Finding the pressure that gives GeSb2Te4 (I-4m2) a chosen density

At which pressure does the density of GeSb2Te4 (I-4m2) reach 6.13 g/cm³, within 0.01 g/cm³? We answer this with PBE calculations in VASP. The setting must come from the list 0, 0.5, 1 and 2 GPa, as these are the only values at which a run is possible.

A first calculation at 2 GPa returns 6.34 g/cm³. So far the value is too high. Given that pressure raises the density, the search turns to 0.5 GPa, where the calculation yields 6.13 g/cm³. That meets the target: at 0.5 GPa the value is 6.13 g/cm³, after two runs.